## Biaxial strain in the (001) plane as a control on the density of MgSiAs2 (I-42d)

I sought the biaxial strain in the (001) plane at which the density of MgSiAs2 (I-42d) comes to 3.731 g/cm³ with a tolerance of 0.005 g/cm³, running LDA calculations in VASP 6.6.1 at several settings. The available data are limited to the settings -3, -1.5, 0, +1.5 and +3 %.

The first run, at 0 %, gives 3.666 g/cm³. The search has so far produced a value that is too low. As stretching a crystal usually lowers its density, the setting to try next is −3 %. Its result is 3.733 g/cm³. With this result inside the tolerance, no further runs are needed. The search took two runs. An interpolation between the runs puts the setting for exactly 3.731 g/cm³ at roughly −2.91 %.